The question here is what pressure brings the volume per atom of HgH3CSO3 (C2/c) to 10.58 Å³, to within 0.10 Å³. Calculations with rVV10 in the unnamed code answer it. The settings we could run are 0, 1.5, 3, 4.5 and 6 GPa. Nothing in between was computed.

First run at 0 GPa: 12.66 Å³.
The value so far is too high. Since pressure lowers the volume per atom, the next run goes to 3 GPa, which gives 11.38 Å³.
The last two runs, joined by a straight line, hit the target at roughly 4.9 GPa. 4.5 GPa is the nearest setting I can use, and it gives 10.93 Å³.
A linear estimate gives about 5.7 GPa. The closest available setting is 6 GPa, with 10.53 Å³.
That meets the target of 10.58 Å³ within the tolerance. The search is finished.

All runs described above are collected in the table below, in run order.

| pressure (GPa) | volume per atom (Å³) |
|---|---|
| 0 | 12.66 |
| 3 | 11.38 |
| 4.5 | 10.93 |
| 6 | 10.53 |